The target is a volume per atom of 15.518 Å³ for Pb3As2O8 (C2), with a tolerance of 0.008 Å³. We vary the share of Pb replaced by Ba and compute each setting with PBEsol in VASP. Runs are possible only at 0, 33.3, 66.7 and 100 %, and the search therefore stays within this set.

The first run, at 0 %, gives 15.186 Å³. The first run uses the outermost setting and returns a value that is too low, so every remaining candidate lies on one side of it. The next run uses 33.3 % and gives 15.252 Å³. The value moves toward the target but falls short, so we go further, to 66.7 %, and obtain 15.518 Å³. The result meets the target of 15.518 Å³ within the tolerance, so the search stops here.